**Finding the share of Ga replaced by Al that gives Ga4Sb3P (P-43m) a chosen density**

The share of Ga replaced by Al is varied until the density of Ga4Sb3P (P-43m), calculated with r2SCAN in the unnamed plane-wave code, lies within 0.070 g/cm³ of 5.257 g/cm³. The choice is limited to 0, 25, 50, 75 and 100 %, since runs are possible only there.

The first run, at 50 %, gives 4.576 g/cm³.

The value is too low. With one run the direction is unknown, so a second is made at 0 %, giving 5.291 g/cm³.

This is within the tolerance, so the search ends after two runs.

Interpolating between the runs gives about 2.4 % for exactly 5.257 g/cm³.